**Matching a required maximum gap near the Fermi level within a set of point defects in crystals that contain strontium**

Among 11 point defects in crystals that contain strontium, the search looks for one with a maximum gap near the Fermi level of 0.627 eV, within 0.100 eV. Each candidate is calculated separately with PBEsol in GPAW 26.7.0.

Values of the change in volume per atom, known from earlier calculations, are available for every candidate:

\begin{tabular}{lrrr}
\hline
candidate & crystal structure & defect & change in volume (\%) \\
\hline
Sr3Ge2As4 & P2\_1/c & Se-doped, cell of 36 atoms & -0.1 \\
SrZn2P2 & P-3m1 & Al-doped, cell of 30 atoms & 0.4 \\
SrLi4Se2Br2 & P4/mmm & Cl-doped, cell of 36 atoms & 0.0 \\
SrB4S7 & Pmn2\_1 & Ba-doped, cell of 48 atoms & 0.9 \\
BaSrCl4 & P4/mmm & 25\% Cs & 2.5 \\
Sr2Si & Pnma & 25\% P & -1.4 \\
SrCa4S5 & R-3m & As-doped, cell of 30 atoms & 1.2 \\
Sr2HfTiO6 & I4/m & 16.7\% N & 1.9 \\
Sr3P2O8 & R-3m & 3.12\% F & 1.2 \\
BaSrScTaO6 & F-43m & Hf-doped, cell of 40 atoms & 0.5 \\
SrH2 & fluorite & Sc-doped, cell of 48 atoms & -4.1 \\
\hline
\end{tabular}

Among point defects in crystals that contain strontium, a larger change in volume per atom mostly goes with a larger maximum gap near the Fermi level, according to earlier results. This guides the choice of candidates. For Ba-doped SrB4S7, the first candidate, the result is 2.605 eV. The result is too high, so the next candidate has a smaller change in volume per atom: Sr2Si with 25% P, with −1.4 %. It gives 0.335 eV. Too low. The next candidate, Se-doped Sr3Ge2As4, has a larger change in volume per atom of −0.1 % and gives 0.568 eV. The value meets the target 0.627 eV within the tolerance, so this crystal is the result of the search.